### Selection by formation energy from crystals that contain gallium

This section searches 9 crystals that contain gallium for a formation energy of −0.83 eV/atom ± 0.01 eV/atom. Calculations use PBE+D3 in SIESTA, one candidate at a time. Values of the volume per atom, known from earlier calculations, are:

| candidate | volume per atom (Å³) |
|---|---|
| AlGa5N6 (Cm) | 11.500 |
| Ga3InAsP3 (Amm2) | 22.898 |
| Ga3InSb4 (Amm2) | 31.271 |
| GaSb (wurtzite) | 29.757 |
| Ga3SbAsP (Imm2) | 24.652 |
| Ga3InSb4 (Pmm2) | 31.197 |
| AlGaIn2Sb4 (Cm) | 32.754 |
| Ga3In2Sb5 (C2) | 32.188 |
| GaInSb2 (Ima2) | 32.920 |

Earlier results for crystals that contain gallium show that those with a larger volume per atom mostly have a higher formation energy. This guides the choice of candidates.

For Ga3SbAsP, the first candidate, the calculation gives −0.28 eV/atom.

Since the value is above the target, AlGa5N6 is chosen for its smaller volume per atom (11.500 Å³). Result: −0.83 eV/atom.

This crystal fits the search, which ends after two runs.